# Sifting through crystals that contain hafnium for a given elastic constant C12

Among 9 crystals that contain hafnium, the aim is one with an elastic constant C12 of 158 GPa, give or take 4 GPa. The elastic constant C12 is calculated with SevenNet-0+D3(BJ) in SevenNet for one candidate after another.

Each candidate's mean nearest-neighbour distance has been calculated before, and the values are listed below.

| candidate | structure | mean nearest-neighbour distance (Å) |
|---|---|---|
| NaHf2BiO6 | P4/mmm | 2.20 |
| Y4HfGe3O14 | R-3m | 2.00 |
| Ba2HfPbO6 | P4/mmm | 2.28 |
| ZrHfS4 | I-4m2 | 2.52 |
| HfSi6C7 | R3m | 1.89 |
| Zr3HfS8 | I-42m | 2.58 |
| Zr3Hf2O10 | R-3m | 2.19 |
| ZrHfSiGeO8 | I-4 | 1.79 |
| ZrHfGe2O8 | I-4 | 1.85 |

Previous results offer a hint for crystals that contain hafnium: where the mean nearest-neighbour distance is larger, the elastic constant C12 is mostly lower.

A calculation for Zr3HfS8 opens the search and yields 88 GPa. Below the target, then. Next in line is NaHf2BiO6, chosen for its smaller mean nearest-neighbour distance of 2.20 Å, and it gives 75 GPa. That result for NaHf2BiO6 does not fit the rule of thumb, showing that more than mean nearest-neighbour distance is at play. More candidates remain to be tried. Since the value is below the target, ZrHfSiGeO8 follows, its mean nearest-neighbour distance of 1.79 Å being smaller. It returns 178 GPa. Going by a straight line through the last two results, the target should sit at a mean nearest-neighbour distance of about 1.87 Å. Next comes HfSi6C7 (1.89 Å), giving 157 GPa. This is the crystal the search was looking for, found after four runs.